Matching a wanted minimum direct gap within crystals of four elements

We search 11 crystals of four elements for a minimum direct gap of 3.7 eV, within 0.1 eV, calculating one candidate at a time with HSE06@PBE in GPAW. Before these calculations, the crystal structures had been relaxed with r2SCAN+D3(BJ). The mean atomic mass of each candidate is already known and listed below.

\begin{tabular}{lr}
\hline
candidate & mean atomic mass (u) \\
\hline
W2Mo2Se7S (Pm) & 95 \\
Al2Ga2Se3S (P3m1) & 58 \\
Ga2In6Te3Se5 (Pm) & 100 \\
LiH3CS3 (Pna2\_1) & 15 \\
Mo2TeSe2S (P2\_1/m) & 85 \\
WMo3Se7S (Cm) & 88 \\
W3TeSe2S3 (Cm) & 104 \\
MgCdH4O4 (C2/m) & 20 \\
WMo3Se2S6 (Cm) & 68 \\
ZrPtSe2S2 (Pm) & 85 \\
AlB3PN3 (Pmm2) & 17 \\
\hline
\end{tabular}

Previous work on crystals of four elements shows that their mean atomic masses and minimum direct gaps mostly move in opposite directions, which guides the selection. The first candidate is WMo3Se2S6, with a minimum direct gap of 2.0 eV. The last value is too low. A lower mean atomic mass points to LiH3CS3, at 15 u, which gives 3.7 eV. Its value matches the target of 3.7 eV within the tolerance, so this is the crystal the search looked for.